For Al2BN3 (P6_3mc), the pressure is varied until the lattice parameter c is 14.26 Å within 0.01 Å. Each run is a PET-MAD-S 1.6 calculation in UPET 0.3.1. Runs are possible only at 0, 4, 8 and 12 GPa.

A first calculation at 0 GPa yields 14.33 Å.

Pressure usually shortens the lattice parameters. With the current value too high, that points to 8 GPa, which gives 14.21 Å.

The last two runs give a linear estimate of about 4.7 GPa. Nearest available: 4 GPa, with 14.26 Å.

Target reached within the tolerance after three runs, so no further runs are needed.